Target transverse speed of sound of Cd2SeS (P3m1) by varying the share of Se replaced by Te

Using UPET and PET-OMat-S+D3(BJ), we sought the share of Se replaced by Te at which the transverse speed of sound of Cd2SeS (P3m1) comes to 1.490 km/s, with a tolerance of 0.002 km/s. The possible settings are 0, 33.3, 66.7 and 100 %, and no others.

The first run, at 0 %, gives 1.677 km/s. Since the first run was already at an end of the range and came out too high, all remaining settings lie on one side. 33.3 % is next and gives 1.613 km/s. A linear estimate from the last two runs puts the target at about 97 %, so we run the closest setting, 100 %, and get 1.489 km/s. The result is within tolerance, which ends the search after three runs.